The question is which pressure brings the lattice parameter a of BaSnSO2 (P4/mmm) to 4.17 Å, within 0.01 Å. Calculations with r2SCAN in VASP 6.6.1 answer it. The available settings are limited to 0, 2, 4 and 8 GPa.

Run 1 at 0 GPa yields 4.25 Å. Pressure usually shortens the lattice parameters. With the value too high, the next run uses 2 GPa and gives 4.23 Å. The last two runs, joined by a straight line, put the target near 8.0 GPa. The run at 8 GPa, the closest setting available, gives 4.17 Å. This is within tolerance. The search ends.

All runs described above are listed below in the order performed.

| pressure (GPa) | a (Å) |
|---|---|
| 0 | 4.25 |
| 2 | 4.23 |
| 8 | 4.17 |